This search goes through 9 crystals that contain scandium until one reaches an elastic constant C11 of 346.14 GPa within 7.00 GPa. Calculations use optB88-vdW in CP2K, one candidate at a time.

Earlier calculations give the following values of volume per atom for the candidates.

```
candidate           volume per atom (Å³)
ScPt (CsCl type)                    17.9
ScAg (CsCl type)                    20.2
YScAlN3 (P3m1)                      11.5
ScPt3 (Cu3Au type)                  16.1
ScInN2 (P3m1)                       15.3
ScPd3 (Cu3Au type)                  16.0
Sc2AgAu (Heusler)                   19.7
ScAgO2 (R-3m)                       14.0
Sc2Te2Se (R-3m)                     28.1
```

Earlier results for crystals that contain scandium show that those with a larger volume per atom mostly have a lower elastic constant C11. This guides the choice of the next candidate. Starting with Sc2AgAu, we obtain an elastic constant C11 of 128.54 GPa. The value falls short. YScAlN3, with a smaller volume per atom of 11.5 Å³, is tried next and gives 347.03 GPa. It is the crystal that was looked for, found after two runs.